Screening of crystals that contain sulfur for a specified mean nearest-neighbour distance

This memo sets out a search among 9 crystals that contain sulfur for a mean nearest-neighbour distance of 2.5560 Å within 0.0040 Å, calculating one candidate at a time with vdW-DF in SIESTA 5.4.2. The mean atomic mass of each candidate is already known and is listed below.

```
candidate,mean atomic mass (u)
ZnCdSeS (P3m1),72.2
NbWS4 (P-6m2),67.5
MoSBr (F-43m),69.3
Cd5TeSeS3 (Imm2),86.5
MgCdSeS (P3m1),61.9
ZnHg3Se2S2 (P3m1),111.2
HfS2 (Pca2_1),80.9
KPH2SO3 (Cm),19.0
Zr3HfS8 (P-4m2),59.1
```

Past results for crystals that contain sulfur suggest that a higher mean atomic mass mostly means a larger mean nearest-neighbour distance, and this is used to guide the search. Starting with KPH2SO3, the mean nearest-neighbour distance comes out at 1.5118 Å. The value falls short of the target. We therefore moved to Cd5TeSeS3, whose mean atomic mass is higher at 86.5 u, and obtained 2.6511 Å. From the last two results, a linear estimate puts the target at a mean atomic mass of roughly 80.9 u. Among those left, HfS2 is nearest with 80.9 u. It yielded 2.5543 Å. That identifies the crystal sought. The search is complete after three runs.